**Setting the volume per atom of ZnAu2GeS4 (I-42m) by adjusting the pressure**

Using SIESTA at the PBE level, I search for the pressure that brings the volume per atom of ZnAu2GeS4 (I-42m) to 20.49 Å³, with a tolerance of 0.08 Å³. Calculations were feasible at 0, 1.5, 3, 4.5 and 6 GPa and at no other setting.

The initial run at 0 GPa gives a value of 22.05 Å³. At this point my result was too high. It is known that pressure lowers the volume per atom, so the next setting I chose was 3 GPa, and it yielded 21.17 Å³. Following a straight line through the last two runs, the target should lie near 5.3 GPa. The nearest available setting, 6 GPa, gives 20.46 Å³. The result agrees with 20.49 Å³ within the tolerance, which concluded the search. In total I made three runs.